## Tuning WS2 (single layer) to a set electron affinity through the biaxial strain in its plane

For WS2 (single layer), the biaxial strain in its plane is changed until the electron affinity comes to 4.2 eV, within 0.1 eV. Method: PBEsol. Program: GPAW 26.7.0. Runs are available only at 0, +1, +2 and +4 %.

Starting at 0 % gives 3.8 eV. Since the first value was too low and came from an end setting, the search can only move one way. It moves to +1 %, which gives 4.0 eV. A straight line through the two latest runs meets the target at about +2.0 %. At +2 %, the nearest setting, the run gives 4.2 eV. Result: +2 %, with 4.2 eV. This meets the target.

Runs, in the order made:

```
strain (%)  electron affinity (eV)
0                              3.8
1                              4.0
2                              4.2
```